**Searching among crystals of space group Immm for a target volume per atom**

The question in this section is which of 10 crystals of space group Immm has a volume per atom of 10.7 Å³, to within 0.4 Å³. The volume per atom was calculated one candidate at a time with PET-OMat-S in UPET.

The mean atomic mass of each candidate is already known and is listed in the table below.

\begin{tabular}{lr}
\hline
candidate & mean atomic mass (u) \\
\hline
ZrTi2C3 & 37 \\
Y3Ga8 & 75 \\
Ge2SnSe3 & 83 \\
Hf3Ti4N7 & 59 \\
HfIn2N3 & 75 \\
Ni2W3 & 134 \\
Co4Pd & 68 \\
ZrHf2C3 & 81 \\
Ba2PdO3 & 72 \\
Pt2Mo & 162 \\
\hline
\end{tabular}

Among crystals of space group Immm, previous results show that the volume per atom is mostly larger where the mean atomic mass is higher, so the choice was guided by the mean atomic mass.

First, Co4Pd was calculated, and the result is 11.9 Å³. The value is above the target, so the next candidate has a lower mean atomic mass. This is Hf3Ti4N7 (59 u), which gives 10.6 Å³. As this falls within the tolerance, this crystal is the one sought, and no further crystals were examined.